## Searching crystals that contain oxygen for a target density

The question is which of the 9 crystals that contain oxygen reaches a density of 5.648 g/cm³ within 0.100 g/cm³. Each candidate gets its own calculation with PBEsol in Quantum ESPRESSO 7.5.

The mean atomic mass of each candidate is listed below. These values are already known.

| candidate | mean atomic mass (u) |
|---|---|
| RbLiTa2O6 (Fm-3m) | 55.0 |
| TiWO5 (Pm) | 44.5 |
| BaSrHf2O6 (P4/mmm) | 67.8 |
| ZrHfO4 (I-4m2) | 55.6 |
| CaMgO2 (Pmmn) | 24.1 |
| ZrHfO4 (I4_1/a) | 55.6 |
| NbInGe2O8 (I-4m2) | 40.1 |
| BaZrHfPbO6 (I-4) | 71.0 |
| SrHf3O6 (P4/mmm) | 71.9 |

The candidates are crystals that contain oxygen. In earlier results for such crystals, a higher mean atomic mass mostly went with a higher density. This rule guides the search.

The search starts with ZrHfO4 (I-4m2). The result is 6.571 g/cm³. Since this exceeds the target, the search moves to a lower mean atomic mass. TiWO5 has 44.5 u and gives 6.234 g/cm³. By a straight line through the last two results, the target lies near a mean atomic mass of 25.2 u. CaMgO2 comes closest among the rest (24.1 u) and gives 3.478 g/cm³. The linear estimate from the last two results is a mean atomic mass of about 40.2 u. Among the remaining candidates, NbInGe2O8 is nearest, with 40.1 u. The result is 5.829 g/cm³. The search ends without a match. The results so far and the rule behind the search put the wanted mean atomic mass between 24.1 u and 40.1 u. No untried candidate falls in that range. The closest result was for NbInGe2O8, at 5.829 g/cm³.